Screening crystals of four elements for a chosen formation energy

Aim: find which of 12 crystals of four elements reaches a formation energy of -1.8997 eV/atom, give or take 0.0900 eV/atom. Method r2SCAN, program VASP, one crystal at a time. Earlier calculations give the following mean nearest-neighbour distance for the candidates:

| candidate | structure | mean nearest-neighbour distance (Å) |
|---|---|---|
| Al2Ga3Sb4As | Imm2 | 2.6094 |
| K2WBr5Cl | I4mm | 2.7316 |
| Lu4Cu4Se7S | Imm2 | 2.4710 |
| AlAgTe2O8 | P2/c | 1.9086 |
| Nb2SbPO10 | Pm | 1.7790 |
| TaNbVC3 | P-3m1 | 2.1754 |
| LaSc2AlO6 | P4/mmm | 2.1662 |
| Co2NiPdSi8 | C2/m | 2.3006 |
| Ba2YTaO6 | P4/mmm | 2.2166 |
| ZrTa5CN5 | P3m1 | 2.2000 |
| Zr5HfCN5 | Cm | 2.2789 |
| ScSn2BiO6 | Amm2 | 2.0738 |

Among crystals of four elements, a larger mean nearest-neighbour distance has mostly gone with a higher formation energy in earlier results, so I let the mean nearest-neighbour distance guide my choice.

For Al2Ga3Sb4As, the first candidate, the formation energy is -0.2704 eV/atom.

That is above the target. I move to a smaller mean nearest-neighbour distance and take LaSc2AlO6 (2.1662 Å), which gives -2.7160 eV/atom.

Drawing a straight line through the last two points, I expect the target near a mean nearest-neighbour distance of 2.3141 Å. I take Co2NiPdSi8 (2.3006 Å) and get -0.3627 eV/atom.

Linear estimate: a mean nearest-neighbour distance of about 2.2128 Å. Among the remaining crystals Ba2YTaO6 comes closest at 2.2166 Å. It gives -3.3756 eV/atom.

A straight line through the last two results puts the target at a mean nearest-neighbour distance of about 2.2577 Å. Of the candidates left, Zr5HfCN5 is nearest (2.2789 Å), and it gives -1.8730 eV/atom.

This is the crystal sought. Search finished after five runs.